Finding the pressure that gives MgO (rock salt) the wanted density

Question: at which pressure does MgO (rock salt) reach a density of 3.69 g/cm³, to within 0.01 g/cm³? The answer comes from PBEsol calculations run in Quantum ESPRESSO 7.5. Runs exist for 0, 3, 6 and 12 GPa and for no other settings.

Starting at 3 GPa, we get 3.65 g/cm³. So far the result is too low. We know that pressure raises the density, so the search moves to 12 GPa. That run gives 3.83 g/cm³. A linear estimate from the last two runs points to about 5.0 GPa. We use 6 GPa, the closest setting available, and get 3.71 g/cm³. No setting hits the target of 3.69 g/cm³. The results for 3 GPa and 6 GPa, which are neighbours, lie on either side of it, but neither is within the tolerance. The closer of the two is 6 GPa, with 3.71 g/cm³. A straight line between the two results reaches the target at about 5.0 GPa.

All runs mentioned so far are collected below, in the order they were carried out.

```
pressure (GPa)  density (g/cm³)
3                          3.65
12                         3.83
6                          3.71
```